Which of 10 crystals that contain tungsten has a maximum zone-centre phonon frequency without LO shift of 355.3 cm⁻¹, to within 8.0 cm⁻¹? We calculate the maximum zone-centre phonon frequency without LO shift with r2SCAN+rVV10 in VASP, one candidate at a time. Earlier calculations give the following values of mean nearest-neighbour distance for the candidates.

| candidate | structure | mean nearest-neighbour distance (Å) |
|---|---|---|
| WMoS4 | P-6m2 | 2.4064 |
| WSnSe2S2 | P3m1 | 2.5348 |
| WTe2 | P6_3/mmc | 2.7211 |
| WMoTe4 | P-6m2 | 2.7224 |
| WGe2 | I4/mmm | 2.6675 |
| WSnS4 | P-6m2 | 2.4953 |
| W3Te5Se | Cm | 2.6430 |
| WMoO4 | P-6m2 | 2.0356 |
| WMoSe4 | P-6m2 | 2.5296 |
| W3Te5S | Cm | 2.5848 |

In earlier results for crystals that contain tungsten, candidates with a larger mean nearest-neighbour distance have mostly had a lower maximum zone-centre phonon frequency without LO shift, which points the search in a useful direction. For the first candidate, WMoTe4, the calculation gives 290.6 cm⁻¹. The result lies below the target. We therefore move to W3Te5Se, with a smaller mean nearest-neighbour distance of 2.6430 Å, and obtain 260.1 cm⁻¹. This is a step in the wrong direction: W3Te5Se departs from the target despite the rule of thumb. So the mean nearest-neighbour distance does not decide everything, and we carry on. To bring the value up, we pick WSnS4, whose mean nearest-neighbour distance of 2.4953 Å is smaller. This yields 411.4 cm⁻¹. From a straight line through the last two results, the target should lie at a mean nearest-neighbour distance of about 2.5501 Å. Among the remaining crystals, WSnSe2S2 is closest with 2.5348 Å. Its result is 365.5 cm⁻¹. The result lies above the target. We therefore move to W3Te5S, with a larger mean nearest-neighbour distance of 2.5848 Å, and obtain 361.6 cm⁻¹. Since the result lies within the tolerance, this is the crystal sought and no further candidates need checking.